Tuning the mean nearest-neighbour distance of RbRu2Ge2 (Fddd) by biaxial strain in the (100) plane

Target: a mean nearest-neighbour distance of 2.616 Å within 0.003 Å for RbRu2Ge2 (Fddd). Variable: biaxial strain in the (100) plane. Calculations: PET-MAD-S 1.6, UPET 0.3.1. Given: calculations can be carried out at -2, -1, 0, +1 and +2 % and at no intermediate or further setting.

First result, at 0 %, is 2.600 Å.

The value is too low. Given that stretching a crystal usually moves its atoms apart, the appropriate next setting is +2 %. The run with +2 % gives 2.630 Å.

The linear estimate is about +1.1 %, and the nearest setting available is +1 %. It gives 2.614 Å.

This is within the tolerance, and the search ends.